**Finding the biaxial strain in the (10-10) plane that gives Ti3Nb2N5 (R-3m) a chosen density**

Problem: find the biaxial strain in the (10-10) plane for which the calculated density of Ti3Nb2N5 (R-3m) lies within 0.010 g/cm³ of 6.783 g/cm³. Method: PBE, in VASP. Only the following settings are available for runs: -3.6, -2.4, -1.2 and 0 %.

The run at 0 % comes first and gives 6.582 g/cm³.
Here stretching a crystal usually lowers its density. With the value so far too low, that places the next run at −2.4 %, and the result there is 6.780 g/cm³.
The value falls within the tolerance, so no further runs are needed. In all, the search took two runs.